The question was at which biaxial strain in the (0001) plane the mean nearest-neighbour distance of Si6GeSn (R3m) came to 2.440 Å, within 0.001 Å. This was answered by PBE calculations in GPAW 26.7.0. Only the settings 0, +1.2, +2.4 and +3.6 % were available for runs.

The first run, at 0 %, gave 2.424 Å. The value so far was too low. Since stretching a crystal usually moves its atoms apart, the next run used +1.2 %, on the side this pointed to, and gave 2.431 Å. The last two results, joined by a straight line, put the target near +2.7 %. The next run was at +2.4 %, the closest available, and gave 2.436 Å. From a straight line through the last two points, the target lay at about +3.4 %. At +3.6 %, the nearest available setting, the result was 2.440 Å. The search ended here, since the result was inside the tolerance. Total: four runs.